Screening crystals that contain phosphorus for a target effective hole mass

Sought among 10 crystals that contain phosphorus: an effective hole mass of 0.23 mₑ, within 0.01 mₑ. Candidates are calculated one at a time with revPBE in GPAW.

Below are the minimum direct gaps of all candidates, as calculated earlier.

| candidate | minimum direct gap (eV) |
|---|---|
| GaP (zinc blende) | 1.411 |
| LiMgP (half-Heusler) | 2.375 |
| GaAlP2 (P3m1) | 1.520 |
| B2PN (P3m1) | 0.851 |
| Li2TaPO6 (R3) | 3.780 |
| LiZnP (half-Heusler) | 1.428 |
| GaBP2 (P3m1) | 0.855 |
| Al3As2P (Imm2) | 1.700 |
| AlGaInP3 (Imm2) | 1.339 |
| Ga8As3P5 (Pm) | 0.814 |

The search is guided by earlier results for crystals that contain phosphorus: where the minimum direct gap is larger, the effective hole mass is mostly larger as well. Candidate 1 is LiMgP, with an effective hole mass of 0.39 mₑ. The result is too high, which points to a smaller minimum direct gap. The next candidate is therefore Al3As2P, with a minimum direct gap of 1.700 eV, and it gives 0.27 mₑ. The last two results, joined linearly, point to a minimum direct gap of about 1.475 eV. Of those left, GaAlP2 is closest (1.520 eV). Result 0.32 mₑ. Against the rule of thumb, the result for GaAlP2 moved away from the target. Minimum direct gap alone does not decide it. Search continues. As the value is too high, a candidate with a smaller minimum direct gap is selected, namely GaP, with 1.411 eV. Its result is 0.19 mₑ. Since the result falls short, the next pick has a larger minimum direct gap: LiZnP at 1.428 eV, yielding 0.22 mₑ. This crystal is the one looked for, and the search ends here.